## Finding the biaxial strain in the (001) plane at which CoRh2O4 (spinel) has a given strain normal to the plane

Exercise: at which biaxial strain in the (001) plane does the strain normal to the plane of CoRh2O4 (spinel) reach −1.1 %, within 0.2 %? We answer this with calculations using PBEsol in VASP. The runs can be done at -2, -1, +1 and +2 %. No other settings are possible.

The first setting is −2 %. The value there is 2.3 %.

We have a value that is too high. It is known that a crystal that is stretched in a plane usually gets thinner across it. This points to −1 % as the next setting. That run gives 1.1 %.

By a linear estimate, the target is reached at about +0.8 %. We take +1 %, the nearest setting. The run gives −1.1 %.

This is within the tolerance, so the search ends.